Setting the share of Cd replaced by Zn to get the target volume per atom for CdO (rock salt)

I wanted to find the share of Cd replaced by Zn at which CdO (rock salt) has a volume per atom of 12.9 Å³ (tolerance 0.2 Å³), so I ran the unnamed code with r2SCAN at several settings. The settings available to me are 0, 25, 50, 75 and 100 %, and nothing in between.

The first calculation was at 25 %. It came out at 12.3 Å³. That is too low, and from one run I couldn't tell which way to go, so I tried 0 % next. It gave 13.0 Å³. Close enough to the target, so I stopped here.